This entry records a search over strain along [001] under uniaxial stress for Sb4Te5S (Pm). The target is a volume per atom of 30.177 Å³, within 0.030 Å³, and each run is a PET-OMat-S+D3(BJ) calculation in UPET. The available runs cover -3, -1.5, 0, +1.5 and +3 % and nothing in between.

I start at 0 % and get 30.525 Å³.

With the value too high, I used what is known from physics: stretching a crystal usually gives it more volume. That pointed me to −1.5 %, and the run gave 30.341 Å³.

A straight line through the last two runs reaches the target at about −2.8 %. The nearest setting available is −3 %, which gives 30.186 Å³.

That is close enough, so no further runs were needed.